# Search for a target ionisation energy among single layers

To identify which of 15 single layers has an ionisation energy of 5.44 eV within 0.08 eV, we compute the ionisation energy of individual candidates sequentially with PBEsol in VASP.

The following table gives the band gap of the candidates, taken from previous calculations.

| candidate | band gap (eV) |
|---|---|
| BiPS3 | 0.7 |
| CuSbBr4 | 0.6 |
| AgSbBr4 | 1.3 |
| PbIF | 2.3 |
| SnC | 1.1 |
| Ga2Te3 | 0.0 |
| MnCdCl4 | 1.9 |
| Si3AsP2 | 1.5 |
| Sc2ZnSe4 | 1.0 |
| SrBi2Se4 | 1.1 |
| Zr3TeS5 | 0.6 |
| GeC | 2.1 |
| GeI2 | 2.0 |
| CdBi2S4 | 1.1 |
| SnSO4 | 4.4 |

The choice of the next candidate is informed by earlier results for single layers, in which the ionisation energy tends to be higher where the band gap is larger.

1. The first candidate is CdBi2S4, with a calculated ionisation energy of 6.19 eV.
2. With the result too high, Ga2Te3 is selected for its smaller band gap (0.0 eV). Its calculated value is 4.59 eV.
3. The result being too low, the search proceeds to Sc2ZnSe4, whose band gap of 1.0 eV is larger. It returns 5.39 eV.

Its result meets the target of 5.44 eV, so this is the crystal that was looked for.